Among 10 crystals that contain antimony, the search is for one with a mean nearest-neighbour distance of 2.54 Å within 0.02 Å, using PET-OMat-S+D3(BJ) calculations in UPET, one candidate at a time. For every candidate, the known mean atomic mass is given in the following table.

| candidate | mean atomic mass (u) |
|---|---|
| BSb (zinc blende) | 66 |
| InAlSb2 (P-4m2) | 96 |
| AlGa5Sb6 (Cm) | 92 |
| AlGa4Sb5 (R3m) | 91 |
| InBi2SbTe6 (Pm) | 142 |
| Sb2Te2Se (C2/m) | 116 |
| MgGeSbAs (I2_12_12_1) | 73 |
| MnBiSbTe4 (R3m) | 128 |
| SbAsTeSe2 (R3m) | 96 |
| Ga2SbAs (P-4m2) | 84 |

For crystals that contain antimony, earlier results point to a link: a higher mean atomic mass usually comes with a larger mean nearest-neighbour distance. The search uses this as a guide.

The search opens with MnBiSbTe4, which gives 2.95 Å. With the result too high, AlGa4Sb5 is chosen for its lower mean atomic mass of 91 u. It yields 2.65 Å. The last two results, joined by a straight line, point to a mean atomic mass near 77 u. Next is MgGeSbAs, whose mean atomic mass of 73 u is closest, and it gives 2.55 Å. With this result, the crystal sought has been found.